We sought the biaxial strain in the (10-10) plane at which the in-plane stress of SiC (wurtzite) reaches −9.1 GPa, within 0.8 GPa, using PBEsol calculations in VASP. The calculations are limited to -1.5, -0.75, +0.75 and +1.5 %.

The first run, at +0.75 %, gave 4.0 GPa.

So far the result is too high. It is known that more stretching needs more tensile stress. The search therefore moves to −0.75 %. There the value is −4.2 GPa.

The last two runs define a straight line that meets the target at roughly −1.65 %. The nearest setting we could use was −1.5 %, and it gave −8.7 GPa.

This meets the tolerance. In total, the search required three runs.